The question is which share of Se replaced by Te brings the band gap of WMoSe4 (single layer) to 1.19 eV, within 0.02 eV. Runs with rev-vdW-DF2 in VASP are used to find it. Structural relaxation preceded these calculations and was done with PBEsol. The search is restricted to 0, 25, 50, 75 and 100 %, since runs are possible at these settings alone.

A first calculation is made at 75 %. It yields 1.28 eV.

The value exceeds the target. A second setting, 50 %, is tried to see how the result responds. It gives 1.33 eV.

This step went in the wrong direction. A run at 100 %, on the other side, yields 1.19 eV.

This result lies within the tolerance, so the search ends here.